A target minimum optical phonon frequency among crystals that contain boron

Among 11 crystals that contain boron, which one reaches a minimum optical phonon frequency of 222.2 cm⁻¹, within 8.0 cm⁻¹? We calculate the minimum optical phonon frequency with HSE06 in VASP, candidate by candidate. Previous calculations already give one property for each candidate. That property is the mean nearest-neighbour distance. The table shows it.

| candidate | mean nearest-neighbour distance (Å) |
|---|---|
| Mg3BN3 (P4/mmm) | 1.747 |
| B2AsP (P-4m2) | 1.994 |
| CuBSe2 (I-42d) | 2.160 |
| GaBAsP (R3m) | 2.094 |
| AlBN2 (R3m) | 1.638 |
| InBN2 (R3m) | 1.699 |
| B2PN (P-4m2) | 1.727 |
| GaBN2 (R3m) | 1.646 |
| ScBN2 (R3m) | 1.700 |
| BP (wurtzite) | 1.951 |
| B2SbP (P-4m2) | 2.066 |

Earlier results on crystals that contain boron help here. Where the mean nearest-neighbour distance is larger, the minimum optical phonon frequency is mostly lower. The next candidate is chosen on this basis. We start with B2AsP. The result is 262.9 cm⁻¹. Too high. The next choice is B2SbP, whose mean nearest-neighbour distance is larger, at 2.066 Å. Its result is 218.9 cm⁻¹. The target was 222.2 cm⁻¹. This crystal meets it, so the search stops here.